This section describes a search for the pressure at which the calculated density of Cu6RhIr (P-6m2) equals 11.34 g/cm³ within 0.04 g/cm³. All runs used MACE-MPA-0 as implemented in MACE. Runs are available at 0, 4, 8 and 12 GPa and at no other settings.

The first run, at 0 GPa, gives 11.10 g/cm³.
The current value is too low. As pressure raises the density, the appropriate next setting is 4 GPa, and this yields 11.36 g/cm³.
As this falls within the tolerance, the search stops, having taken two runs in total.
Interpolation between the calculated points suggests that exactly 11.34 g/cm³ corresponds to approximately 3.69 GPa.